Calculations with r2SCAN+D3(BJ) in GPAW are used to find the biaxial strain in the (0001) plane at which the strain normal to the plane of Te (P3_221) equals −1.01 % to within 0.10 %. Only the settings -1.6, -0.8, +0.8 and +1.6 % were available for the runs.

A first run is made at −0.8 % and gives 0.45 %. It is known that a crystal that is stretched in a plane usually gets thinner across it. With the present value too high, the next run therefore uses +0.8 %, which yields −0.56 %. The last two runs, joined by a straight line, place the target at about +1.51 %. At +1.6 %, the nearest setting to that, the result is −1.05 %. Here the tolerance is met, and the search stops after three runs in total.